Target: a volume per atom of 10.62 Å³ (tolerance 0.01 Å³) for FeCoNi2 (R3m), to be reached by adjusting the pressure. Method PBEsol, code VASP 6.6.1. Calculations are limited to 0, 1.5, 3 and 6 GPa.

A first calculation at 1.5 GPa yields 10.69 Å³. Pressure lowers the volume per atom. With the value too high, 3 GPa is the next setting, and it yields 10.62 Å³. This is within the tolerance, and the search ends after two runs.